This search goes through 15 crystals that contain copper until one reaches a volume per atom of 21.14 Å³ within 0.60 Å³. Calculations use HSE06 in the unnamed code, one candidate at a time. The candidates and their known mean atomic masses are listed here.

| candidate | mean atomic mass (u) |
|---|---|
| CdCu2PbTeS3 (Cm) | 83.8 |
| MnCu3Se2S2 (Cmm2) | 58.5 |
| InCuSe2 (P-4m2) | 84.1 |
| TiAl2NiCu4 (Pmmm) | 51.8 |
| GaCu2BSe4 (I-4) | 65.4 |
| LaCuO2 (R-3m) | 58.6 |
| ZnCu2GeTe4 (I-4) | 96.9 |
| Cu3Ge (P6_3/mmc) | 65.8 |
| Cu3Ag (I4/mmm) | 74.6 |
| AlGaCu10Hg4 (Cmmm) | 95.9 |
| NiCu4Sn (C2) | 71.9 |
| Al2CuAgTe4 (I-42m) | 92.0 |
| InNi2Cu (I4/mmm) | 73.9 |
| Cu2ZnSnS4 (I-4) | 54.9 |
| Ti3Co4Cu (R-3m) | 55.4 |

Among crystals that contain copper, a higher mean atomic mass has mostly gone with a larger volume per atom in earlier results. The search uses this to pick candidates.

For InCuSe2, the first candidate, the calculated volume per atom is 24.83 Å³. Above the target, so the search turns to a lower mean atomic mass. InNi2Cu, at 73.9 u, yields 13.05 Å³. From a linear estimate, the target lies at a mean atomic mass of about 80.9 u. Among the candidates left, CdCu2PbTeS3 is closest with 83.8 u, giving 24.21 Å³. A linear estimate from the last two results points to a mean atomic mass near 81.1 u. The closest remaining candidate is Cu3Ag, at 74.6 u, with a result of 13.49 Å³. The search was aimed at 21.14 Å³ and is now closed without a result. Going by the results and the rule used to pick candidates, the mean atomic mass should lie between 74.6 u and 83.8 u. No untried candidate sits in that interval. The best approach came from CdCu2PbTeS3, with 24.21 Å³.